## Controlling the mean nearest-neighbour distance of MgS (P6_3mc) with the biaxial strain in the (0001) plane

We want to find the biaxial strain in the (0001) plane at which the mean nearest-neighbour distance of MgS (P6_3mc) reaches 2.433 Å, within 0.002 Å. To answer this, we run PET-OMAD-S+D3(BJ) calculations in UPET. Calculations can be run only at the settings -2.4, -1.2, 0, +1.2 and +2.4 %.

The first run, at 0 %, gives 2.420 Å. The result is too low. Physics helps with the next choice here: stretching a crystal usually moves its atoms apart. Following this, we move to +2.4 %, which gives 2.434 Å. This is within the tolerance, so the search ends here.